The target is a minimum direct gap of 2.961 eV for Cs2In2Br3F3 (R3m), with an accepted deviation of 0.002 eV. The required biaxial strain in the (0001) plane is found from a series of PBE calculations in CP2K 2026.2. The geometries are those obtained from an earlier relaxation with LDA. Only the settings 0, +1.2, +2.4 and +3.6 % are available for runs.

The first run is made at +1.2 % and gives 2.888 eV.
The result is too low, and one run does not show which way the setting should be changed. A second run is therefore made at +3.6 %, giving 2.960 eV.
The search therefore ends, the target of 2.961 eV having been reached within the tolerance after two runs.